Screening crystals that contain oxygen for a target net spin moment per atom

The question is which of 11 crystals that contain oxygen reaches a net spin moment per atom of 0.322 μB, within 0.020 μB. We answer it by calculating one candidate after the other with optB88-vdW in SIESTA. The crystal structures used here had been relaxed beforehand with PBEsol.

Below is the density of states near the Fermi level of each candidate, taken from earlier calculations.

```
candidate	DOS within 0.2 eV of the Fermi level (states/eV per atom)
TiVO4 (Cmmm)	0.466
FeRuBi2O6 (P4/mmm)	0.464
VRuBi2O6 (P4/mmm)	0.607
CrNiPd2O4 (P2/m)	0.561
Ba2CoHgO4 (P4/mmm)	0.363
NaLaRu2O6 (P4/mmm)	0.692
CoNiPd2O4 (P2/m)	0.529
NbRuO4 (Cmmm)	0.662
TiTaO4 (Cmmm)	0.524
SrRu2PbO6 (I-42m)	0.591
TiRuO4 (Cmmm)	0.594
```

For crystals that contain oxygen, earlier results suggest that density of states near the Fermi level and net spin moment per atom mostly move in opposite directions. A candidate with a higher density of states near the Fermi level is therefore likely to have a smaller net spin moment per atom, and we choose accordingly. Our first candidate, FeRuBi2O6, has a net spin moment per atom of 0.541 μB. The value lies above the target. Moving to a higher density of states near the Fermi level, we calculate NbRuO4, whose density of states near the Fermi level is 0.662 states/eV per atom, and get 0.000 μB. Joining the last two results by a straight line, we expect the target at a density of states near the Fermi level near 0.544 states/eV per atom. The closest remaining candidate is CoNiPd2O4 (0.529 states/eV per atom), which gives 0.102 μB. We fall short of the target, so the next candidate is TiVO4, with a lower density of states near the Fermi level of 0.466 states/eV per atom. Its result is 0.167 μB. The search stops here without finding the crystal. The rule we followed, together with what we have computed, points to a density of states near the Fermi level between 0.464 states/eV per atom and 0.466 states/eV per atom, but no candidate left to try has a value there. Of the crystals examined, TiVO4 came nearest, with 0.167 μB.